## Biaxial strain in the (001) plane needed for a given in-plane stress in Ba3SrSi8 (Cmmm)

This entry records a search for the biaxial strain in the (001) plane at which Ba3SrSi8 (Cmmm) attains an in-plane stress of −0.92 GPa to within 0.05 GPa, using PBEsol in GPAW. Calculations for this entry are available only at -1.6, -0.8, +0.8 and +1.6 %.

A first calculation at +1.6 % returns 1.17 GPa. Given that more stretching needs more tensile stress, a result that is too high calls for a move toward +0.8 %. The run there gives 0.71 GPa. By a linear estimate from the last two runs, the target should lie near −2.03 %. Using the closest available setting, −1.6 %, gives −0.93 GPa. This meets the target of −0.92 GPa within the tolerance, and the search is complete.